Task: search 8 crystals that contain germanium for a density of 4.841 g/cm³ within 0.100 g/cm³, running PBE in Quantum ESPRESSO 7.5 for one candidate at a time. Known beforehand is the mean atomic mass of every candidate:

| candidate | structure | mean atomic mass (u) |
|---|---|---|
| Si3GeSnC3 | P3m1 | 39 |
| SiGeO4 | F-43m | 27 |
| In4SiGe3O14 | R-3m | 42 |
| Si2GeN4 | spinel | 26 |
| AuHg2PtGe2 | R-3m | 156 |
| GaGe3 | Fm-3m | 72 |
| Ni4SiGe | Pmmn | 56 |
| VGeO4 | Cmmm | 31 |

Earlier results for crystals that contain germanium show that a higher mean atomic mass mostly goes with a higher density. This guides the choice.

1. The first candidate is Ni4SiGe, with a density of 8.088 g/cm³.
2. This is too high, so a crystal with a lower mean atomic mass comes next: Si2GeN4, with a mean atomic mass of 26 u. It gives 4.879 g/cm³.

This is the one looked for. It agrees with 4.841 g/cm³ within the tolerance.